The goal here is to find, among 10 crystals of space group I4/mmm, a crystal with a formation energy of -0.20 eV/atom, within 0.02 eV/atom. Each candidate is calculated separately with OFR2 in VASP 6.6.1. From earlier calculations, the candidates have the following values of mean nearest-neighbour distance.

```json
[
  {"candidate": "Ta2Cu3", "mean nearest-neighbour distance (Å)": 2.633},
  {"candidate": "Ta2Ag3", "mean nearest-neighbour distance (Å)": 2.824},
  {"candidate": "V2Al", "mean nearest-neighbour distance (Å)": 2.556},
  {"candidate": "LaN2", "mean nearest-neighbour distance (Å)": 1.700},
  {"candidate": "NbGe2", "mean nearest-neighbour distance (Å)": 2.758},
  {"candidate": "V2In", "mean nearest-neighbour distance (Å)": 2.616},
  {"candidate": "Nb7Mo", "mean nearest-neighbour distance (Å)": 2.813},
  {"candidate": "Al4CuMo", "mean nearest-neighbour distance (Å)": 2.573},
  {"candidate": "Nb7W", "mean nearest-neighbour distance (Å)": 2.816},
  {"candidate": "V2Ga", "mean nearest-neighbour distance (Å)": 2.559}
]
```

The choice of candidate is guided by earlier results for crystals of space group I4/mmm, in which a larger mean nearest-neighbour distance mostly came with a higher formation energy.

For Nb7W, the first candidate, the calculated formation energy is -0.02 eV/atom.

Too high. The next choice is Ta2Cu3, with a smaller mean nearest-neighbour distance of 2.633 Å, and it yields 0.11 eV/atom.

With Ta2Cu3, the value moved away from the target. The rule of thumb does not hold here, which means the mean nearest-neighbour distance is not all that counts. We continue. Since the result is above the target, we look for a smaller mean nearest-neighbour distance. V2Al, at 2.556 Å, gives -0.21 eV/atom.

This crystal is the one we were looking for, so the search ends after three runs.